We search 10 crystals of space group C2 for a band gap of 4.046 eV within 0.200 eV, running SCAN in VASP 6.6.1 for one candidate after another. Structures come from an earlier relaxation with r2SCAN.

The mean atomic mass of each candidate is already known:

| candidate | mean atomic mass (u) |
|---|---|
| Zr2Hf3Ti2Si5 | 79.51 |
| Zn2Ge2As3P | 66.47 |
| SiGeO4 | 27.45 |
| AlGaCu2Se2O2 | 51.72 |
| Cd2SeS | 83.96 |
| Hg2GeSnAs2P2 | 100.54 |
| Ta2NbAl2W3 | 132.54 |
| Si3GeO8 | 23.74 |
| LuScTi2O7 | 38.88 |
| ZrHfTi2Nb2N6 | 52.94 |

In earlier results for crystals of space group C2, the band gap is mostly smaller where the mean atomic mass is higher. The search relies on this within these crystals.

For Ta2NbAl2W3, the first candidate, the calculated band gap is 0.000 eV. The result is below the target. We move to a lower mean atomic mass and try Zn2Ge2As3P (66.47 u), which gives 0.750 eV. Below the target, so the search turns to a lower mean atomic mass. Si3GeO8, at 23.74 u, yields 5.476 eV. A straight line through the two latest results suggests a mean atomic mass of about 36.67 u. The next run is for LuScTi2O7, at 38.88 u, and gives 4.156 eV. This crystal meets the target of 4.046 eV within tolerance, so the search stops.